## Which crystal to pick among crystals that contain zinc for a target band gap

We looked for a crystal among 14 crystals that contain zinc whose band gap is 3.151 eV, within 0.100 eV, calculating one candidate at a time using optB88-vdW in SIESTA. Earlier calculations give the following values of formation energy for the candidates.

```
candidate	formation energy (eV/atom)
Zn2CdSe2S (I-4m2)	-0.761
TiZnO3 (R-3)	-2.771
ZnSe (zinc blende)	-0.677
Zn2Cd3HgSe6 (P3m1)	-0.561
Zn2SeS (F-43m)	-0.885
ZnBeO2 (P3m1)	-2.178
ZnGeO3 (R-3)	-1.716
ZnBeS2 (P3m1)	-1.000
Mg2ZnCdO4 (P4/mmm)	-2.159
CaZnCu4O6 (Pmm2)	-1.307
ZnCdSeS (R3m)	-0.724
ZnSe (rock salt)	-0.460
Zn3SnO (Pm-3m)	-0.221
Zn4TeSe3 (R3m)	-0.608
```

Among crystals that contain zinc, a higher formation energy has mostly gone with a smaller band gap in earlier results, and the search uses this.

Starting with ZnGeO3, the calculated band gap is 1.980 eV. That is too low, so a crystal with a lower formation energy comes next: TiZnO3, with a formation energy of -2.771 eV/atom. It gives 3.116 eV. That matches the target of 3.151 eV, and the search ends with this crystal.